Among 15 crystals that contain sulfur, we look for one with a band gap of 2.308 eV, within 0.100 eV, calculating each candidate separately with LDA in FLEUR MaX-R8.1. The structures used here come from an earlier relaxation with PBEsol. The known values of the mean atomic mass for all candidates are as follows.

```json
[
  {"candidate": "Hf2SN2", "structure": "P-3m1", "mean atomic mass (u)": 83.4},
  {"candidate": "Na3SbS3", "structure": "R3c", "mean atomic mass (u)": 41.0},
  {"candidate": "Mg4As2S", "structure": "P-6m2", "mean atomic mass (u)": 39.9},
  {"candidate": "MgS", "structure": "wurtzite", "mean atomic mass (u)": 28.2},
  {"candidate": "ZnCdSeS", "structure": "P3m1", "mean atomic mass (u)": 72.2},
  {"candidate": "Ca4SeS3", "structure": "Pm-3m", "mean atomic mass (u)": 41.9},
  {"candidate": "ZnPbS2", "structure": "R-3m", "mean atomic mass (u)": 84.2},
  {"candidate": "Cd2SeS", "structure": "P4/mmm", "mean atomic mass (u)": 84.0},
  {"candidate": "MgS", "structure": "rock salt", "mean atomic mass (u)": 28.2},
  {"candidate": "GeSnTeS", "structure": "P4/mmm", "mean atomic mass (u)": 87.8},
  {"candidate": "Zn2SeS", "structure": "R3m", "mean atomic mass (u)": 60.4},
  {"candidate": "HgSnTeS", "structure": "P4/mmm", "mean atomic mass (u)": 119.7},
  {"candidate": "Cd6SeS5", "structure": "P-3m1", "mean atomic mass (u)": 76.1},
  {"candidate": "ZnAl2S4", "structure": "spinel", "mean atomic mass (u)": 35.4},
  {"candidate": "Zn3TeSeS", "structure": "Imm2", "mean atomic mass (u)": 72.5}
]
```

Earlier results for crystals that contain sulfur show that those with a higher mean atomic mass mostly have a smaller band gap. This guides the choice of candidates.

We start with ZnCdSeS, which gives 0.976 eV. This is too low, so a crystal with a lower mean atomic mass is tried next: Mg4As2S, whose mean atomic mass is 39.9 u. It gives 0.485 eV. The result for Mg4As2S moved away from the target, against the rule of thumb, so the mean atomic mass does not account for everything. The search goes on. To bring the value up, the search moves to a lower mean atomic mass. With 28.2 u, MgS (wurtzite) is chosen, and it gives 3.195 eV. A linear estimate based on the last two results points to a mean atomic mass of about 32.0 u, and ZnAl2S4, the nearest remaining candidate at 35.4 u, yields 2.293 eV. That matches the target of 2.308 eV, so this is the crystal that was sought.